**Determining the pressure that yields a target maximum zone-centre phonon frequency without LO shift in TaC (rock salt)**

Calculations with PET-OMAD-S in UPET are used to find the pressure at which the maximum zone-centre phonon frequency without LO shift of TaC (rock salt) matches 563 cm⁻¹, with a tolerance of 2 cm⁻¹. Runs were possible at 0, 5, 10 and 15 GPa only, and the discussion below is confined to these settings.

As a starting point, the calculation at 15 GPa gives 611 cm⁻¹.

An extreme setting was chosen for the first run, and the result exceeds the target. Consequently the search is confined to one side of the range. The next run, at 10 GPa, returns 596 cm⁻¹.

From the last two runs, a linear estimate gives about -1.0 GPa. Of the available settings, 0 GPa lies closest, and it yields 563 cm⁻¹.

This lies within the tolerance, and the search therefore ends after three runs.